## Crystals that contain palladium with a target density: a computational search

The aim is to find, among 12 crystals that contain palladium, a crystal whose density equals 11.5 g/cm³ to within 0.3 g/cm³. Candidates are evaluated successively by PET-OMat-S+D3(BJ) calculations with UPET 0.3.1.

The table below lists the previously known mean atomic mass of each candidate.

```
candidate,structure,mean atomic mass (u)
Rb4PdPtC4,C2/m,69.1
Pd3Sn,Cu3Au type,109.5
Rb2Pd3Se4,Fddd,89.6
K2PdCl4,P4/mmm,46.6
TiPdGe,half-Heusler,75.6
Sr2PdO3,Immm,54.9
Rb2PdC2,P-3m1,60.3
Nb2Pd3Se8,Pbam,87.4
PdH12C12N2Cl4,P-1,14.0
Na2PdC2,P-3m1,35.3
Pd3P2S8,P-3m1,49.1
HfPdSi,Pnma,104.3
```

Among crystals that contain palladium, previous calculations indicate that a higher mean atomic mass generally accompanies a higher density, and the selection is made accordingly. The initial candidate, Na2PdC2, returns a density of 3.3 g/cm³. The value lies below the target. The next candidate, Pd3Sn, has a higher mean atomic mass of 109.5 u and gives 11.5 g/cm³. With this result, the desired crystal has been found after two runs in total.